The substitution energy of bismuth-doped crystals and the search for a target value

Among 14 bismuth-doped crystals, we looked for a substitution energy of 4.17 eV, within 0.20 eV. The substitution energy was computed with PET-OMat-S in UPET for one candidate at a time. Earlier calculations provide the change in volume per atom for all candidates. The table lists them.

| candidate | crystal structure | defect | change in volume (%) |
|---|---|---|---|
| Ta3Nb5N8 | Pm | Bi-doped, cell of 32 atoms | 2.665 |
| MgPbTeSe | R3m | Bi-doped, cell of 28 atoms | 0.170 |
| Cu2HgSiTe4 | I-42m | Bi-doped, cell of 40 atoms | 1.370 |
| ZnS | zinc blende | Bi-doped, cell of 32 atoms | 3.615 |
| Ta6Ni16Si7 | Fm-3m | Bi-doped, cell of 29 atoms | 4.109 |
| Zn2BeCd3S6 | P3m1 | Bi-doped, cell of 36 atoms | 1.406 |
| CoNi2S4 | I4_1/amd | Bi-doped, cell of 28 atoms | 8.873 |
| MgO2 | Pa-3 | Bi-doped, cell of 48 atoms | 3.624 |
| Si3Ge5 | P3m1 | Bi-doped, cell of 72 atoms | 1.018 |
| ZnCdO2 | P3m1 | Bi-doped, cell of 36 atoms | 1.125 |
| Ca3GeO | Imma | Bi-doped, cell of 30 atoms | 1.607 |
| NiCu2SnSe4 | I-4 | Bi-doped, cell of 32 atoms | 0.865 |
| Si2Ge2SnC | P3m1 | Bi-doped, cell of 24 atoms | 2.162 |
| Si2Ge3SnN8 | Pm | Bi-doped, cell of 28 atoms | 3.582 |

We guided the choice by a trend seen in earlier results for bismuth-doped crystals. Those with a larger change in volume per atom mostly show a higher substitution energy.

The first candidate is Bi-doped Ta6Ni16Si7. Its substitution energy is 4.65 eV. The value is too high. The next candidate, Bi-doped Si2Ge3SnN8, has a smaller change in volume per atom of 3.582 % and gives 4.27 eV. It is therefore the crystal we were looking for. The search took two runs.